The biaxial strain in the (001) plane at which the density of NiPt3Si4 (Cmc2_1) reaches 10.78 g/cm³, within 0.01 g/cm³, is sought. It is determined by calculations with SevenNet-0 in SevenNet 0.13.0. Only the settings -3, -2, -1 and 0 % can be used for runs.

Starting at 0 %, the calculation yields 10.71 g/cm³. A value that is too low has been obtained up to this point. Given that stretching a crystal usually lowers its density, the next run is made at −1 %. The result is 10.78 g/cm³. The result agrees with the target, 10.78 g/cm³, to within the tolerance. The search is therefore stopped.